# Search over biaxial strain in the (10-10) plane for a chosen strain normal to the plane of Rh3Si2 (P-3m1)

The question is which biaxial strain in the (10-10) plane brings the strain normal to the plane of Rh3Si2 (P-3m1) to 1.5 %, within 0.3 %. Each run uses PBEsol in VASP 6.6.1. Runs can be made at -3, -1.5, +1.5 and +3 % and at no other settings.

A first calculation at −3 % yields 3.2 %. The current value is too high. As a crystal that is stretched in a plane usually gets thinner across it, the search steps to −1.5 % and obtains 1.5 %. That meets the target of 1.5 % within tolerance. The search stops here, after two runs.